Among 10 crystals that contain silicon, we search for one with a bulk modulus of 201.5 GPa, within 6.0 GPa. Candidates are calculated one at a time with PET-OMat-S in UPET.

Earlier calculations give the volume per atom of each candidate, listed below.

\begin{tabular}{lr}
\hline
candidate & volume per atom (Å³) \\
\hline
HfSi2GeO8 (Pmmm) & 9.764 \\
Si9Ge (R3m) & 20.700 \\
Si5Ge3 (Pmm2) & 21.539 \\
SiCN2 (Pmn2\_1) & 9.149 \\
CoPtSi2 (Pmc2\_1) & 13.456 \\
Si4GeC5 (I-4) & 10.798 \\
Pd2SiGe (Pmc2\_1) & 15.870 \\
Ti2TaNbSi4 (Pmmm) & 15.445 \\
Ta2V2Si4As3P (I4mm) & 15.130 \\
TaNbMoSi6 (P222\_1) & 14.323 \\
\hline
\end{tabular}

For crystals that contain silicon, earlier results show that a larger volume per atom mostly goes with a lower bulk modulus, and the choice of candidates follows this. The bulk modulus of TaNbMoSi6, the first candidate, comes out as 187.7 GPa. This is too low, so a crystal with a smaller volume per atom is next: Si4GeC5, at 10.798 Å³. It gives 197.3 GPa. This crystal satisfies the target within tolerance and is the one sought.